Using PBE in the unnamed code, we calculate the transverse speed of sound of 10 crystals that contain niobium one at a time until one reaches 3.0 km/s, within 0.1 km/s. As a starting point, the following table gives the volume per atom of each candidate, taken from earlier calculations.

```
candidate	structure	volume per atom (Å³)
Nb2CrWN2	P4mm	11.9
NbGe2	P6_222	16.5
NbVW2	Cm	15.9
LiNbO3	R3c	10.9
TiNb	CsCl type	17.4
AgNbO3	Fd-3m	14.5
NbC	rock salt	11.3
NbCrO4	Cmmm	11.0
Ca2NbBiO6	Amm2	21.8
Nb3Sb	Pm-3n	18.6
```

For crystals that contain niobium, earlier results indicate that the transverse speed of sound is mostly lower where the volume per atom is larger. This relation helps in choosing which candidate to try.

For TiNb, the first candidate, the calculated transverse speed of sound is 1.1 km/s. That falls short of the target, which points to a smaller volume per atom. The next candidate is NbC (11.3 Å³), and it yields 5.1 km/s. A straight line through the last two results puts the target at a volume per atom of about 14.5 Å³. Among the remaining candidates, AgNbO3 comes nearest, at 14.5 Å³, and it gives 3.0 km/s. Since this result falls within the tolerance, this is the crystal that was sought, found after three runs.